This search looked among 11 crystals of space group P-6m2 for one with a mean nearest-neighbour distance of 2.3691 Å, within 0.0300 Å, calculating one candidate after another with PBEsol in ABINIT. Each candidate's mean atomic mass, known beforehand, is given in the table below.

| candidate | mean atomic mass (u) |
|---|---|
| WMoN2 | 77.0 |
| Mo2P3 | 57.0 |
| TiAl2Rh | 51.2 |
| Ga2CO | 41.9 |
| Zr3HfN4 | 63.5 |
| BaAlGe | 79.0 |
| HfNbMoC | 94.8 |
| BaAlSi | 64.1 |
| SiC | 20.0 |
| HfMo3N4 | 65.3 |
| ZrNbN2 | 53.0 |

Previous results for crystals of space group P-6m2 indicated that the mean nearest-neighbour distance mostly rose with the mean atomic mass, those with a higher mean atomic mass having a larger mean nearest-neighbour distance. The search followed this.

For Ga2CO, the first candidate, the mean nearest-neighbour distance came out as 2.0158 Å. Since the value fell short of the target, Zr3HfN4, with its higher mean atomic mass of 63.5 u, was taken next, giving 2.2661 Å. A linear estimate from the last two results pointed to a mean atomic mass of about 72.4 u. The nearest remaining candidate was WMoN2 (77.0 u), which gave 2.1619 Å. With WMoN2, the result moved away from the target despite its mean atomic mass. The rule of thumb did not hold here, and the search went on. Being too low, the result pointed to a higher mean atomic mass. HfNbMoC (94.8 u) was calculated next and gave 2.3628 Å. That result was within the tolerance, and the search among the crystals ended with this one.